### Finding the biaxial strain in the (001) plane that gives NbV2In (Ama2) a chosen strain normal to the plane

What biaxial strain in the (001) plane gives NbV2In (Ama2) a strain normal to the plane of -1.33 %, within 0.20 %? PET-OMat-S calculations in UPET provide the answer. The choice is limited to -1.5, -0.75, +0.75 and +1.5 %, since runs are possible only there.

The search starts at -1.5 %, which gives 1.74 %. +0.75 % comes next and gives -0.86 %. It was chosen because the value so far is too high and a crystal that is stretched in a plane usually gets thinner across it. The last two runs, joined by a straight line, point to about +1.16 %. At +1.5 %, the nearest available setting, the value is -1.82 %. No setting meets the target of -1.33 %. It lies between the results for +0.75 % and +1.5 %, and the closer of these is +0.75 % with -0.86 %. Linear interpolation places the target near +1.12 %.